Which of the films that contain zinc has the ionisation energy we want?

Here we have 12 films that contain zinc, and we look for one with an ionisation energy of 5.6 eV, within 0.1 eV. The ionisation energy is calculated for one candidate at a time with PBE in GPAW 26.7.0.

Earlier calculations give us the band gap of every candidate, listed here:

```
candidate         crystal structure                    film  band gap (eV)
MgZn2SeS2(100)                I-4m2                   4.0 Å          2.654
ZnBi(001)                      Pbca                   4.2 Å          0.741
ZnSiP2(11-20)                  P3m1                   7.6 Å          0.532
ZnBeTeS(11-20)                  R3m                   3.9 Å          3.122
ZnO(10-10)                 wurtzite                  14.2 Å          0.833
ZnP2(001)                    P2_1/c                  11.2 Å          0.344
ZnHgSe2(11-20)                 P3m1                   4.2 Å          1.959
Mg3Zn2Sn3O8(100)                  –  8 Å, Sn at the surface          1.192
ZnSiN2(11-20)                   R3m                   6.1 Å          1.409
ZnCd2S3(11-20)                 P3m1                   6.1 Å          1.901
ZnS(11-20)                   P6_3mc                   3.8 Å          2.984
Zn4CdSe4S(100)                 Imm2                   4.1 Å          2.314
```

For films that contain zinc, a larger band gap mostly goes with a higher ionisation energy, as earlier results show. That helps us decide which candidate to try.

1. We start with ZnS(11-20). Its ionisation energy comes out as 6.2 eV.
2. The value is above the target. We move to a smaller band gap and pick Zn4CdSe4S(100), with 2.314 eV, which gives 5.9 eV.
3. Following a straight line through the two latest results, we want a band gap near 1.644 eV. ZnSiN2(11-20), with 1.409 eV, is the closest one left. It gives 5.6 eV.

We have found our crystal, so the search is finished.